**Search for a target shear modulus among crystals of space group P4/mmm that contain aluminium**

To find which of 10 crystals of space group P4/mmm that contain aluminium has a shear modulus of 69.5 GPa within 2.0 GPa, candidates are calculated singly with PET-OMat-S in UPET. Earlier calculations give the volume per atom for every candidate, as listed below.

\begin{tabular}{lr}
\hline
candidate & volume per atom (Å³) \\
\hline
AlInPt5 & 16.677 \\
Al4Co4NiRu & 11.925 \\
Nb3Al5 & 16.590 \\
Zn2AlCu3 & 13.009 \\
Al3Ni2Ru & 12.599 \\
Al3RhIr2 & 13.627 \\
ScAl2GaN4 & 9.676 \\
NbAl3Ni2 & 13.592 \\
Al2NiRh & 12.814 \\
ScAlAs2 & 20.101 \\
\hline
\end{tabular}

Earlier data on crystals of space group P4/mmm that contain aluminium show that the shear modulus is mostly lower where the volume per atom is larger. This holds for crystals of space group P4/mmm that contain aluminium and directs the search.

First, AlInPt5 is calculated: 51.2 GPa. The result falls short of the target. Al3RhIr2, whose volume per atom is smaller at 13.627 Å³, follows and gives 101.7 GPa. A straight line through the last two results puts the target at a volume per atom of about 15.572 Å³. Nb3Al5 comes nearest among those left, at 16.590 Å³, and gives 59.8 GPa. Over three runs, no crystal with the wanted volume per atom was found. The rule guiding the search, together with the results, puts this value between 13.627 Å³ and 16.590 Å³. None of the untried candidates lies in that interval. Nb3Al5 came closest, at 59.8 GPa.